Adjusting pressure to reach a chosen density in Fe2Ni3Pt3 (Cmmm)

Goal for Fe2Ni3Pt3 (Cmmm): find the pressure that gives a density of 14.0 g/cm³, to within 0.1 g/cm³. Runs are done in MACE at the MACE-MPA-0 level. Calculations are limited to 0, 5, 10, 15 and 20 GPa.

Starting at 0 GPa, the calculation gives 13.7 g/cm³. Pressure raises the density. With the value too low, that points to 5 GPa as the next setting. Result: 14.0 g/cm³. This meets the target of 14.0 g/cm³. Search ends.